We want to find the share of Nb replaced by V at which TaNbN (Cm) has a lattice parameter b of 9.2689 Å, with a tolerance of 0.0100 Å. To do this, we run MACE-MPA-0 calculations in MACE at several settings. The calculations can only be run at the following settings: 0, 33.3, 66.7 and 100 %.

The first run, at 0 %, gives 9.3016 Å. With the starting setting at one extreme and its result too high, the remaining options all lay in one direction. Following that direction, 66.7 % was run next and gave 9.0886 Å.

The results at 0 % and 66.7 % bracket the target. A run at 33.3 %, between the two, gives 9.2305 Å. Neither 0 % nor 33.3 % gives a result within the tolerance, although the target of 9.2689 Å lies between them and they are neighbours among the available settings. We therefore take 0 % as the closest, with 9.3016 Å. If the result changed linearly between the two, the target would be reached at about 15 %.